The question was which of 11 crystals that contain calcium had a band gap of 2.879 eV, within 0.100 eV. We calculated the band gap one candidate at a time, with PBEsol in GPAW.

Earlier calculations had already given us the formation energy of all the candidates. They are listed here.

```
candidate           formation energy (eV/atom)
Ca2HfMnBi4 (P-4m2)                       -0.35
BaCaZrNbO6 (F-43m)                       -3.07
Ca2NF (P-3m1)                            -1.99
CaAl2Se4 (I-4)                           -1.14
SrCaTi2O6 (I4mm)                         -3.20
CaHf2PbO6 (P4mm)                         -2.92
BaCaF4 (R-3m)                            -3.85
CaZr2PbO6 (Amm2)                         -2.93
Ca8Bi3AsO2 (Amm2)                        -1.61
CaPb (P4/mmm)                            -0.58
CaSb2 (P2_1/m)                           -0.65
```

Earlier work on crystals that contain calcium had shown that a higher formation energy mostly meant a smaller band gap, so we chose accordingly.

The first candidate was CaSb2, and its band gap came out as 0.000 eV. Since the result was below the target, we moved to a lower formation energy and took CaHf2PbO6 (-2.92 eV/atom), which gave 2.946 eV. So this was the crystal we had been looking for.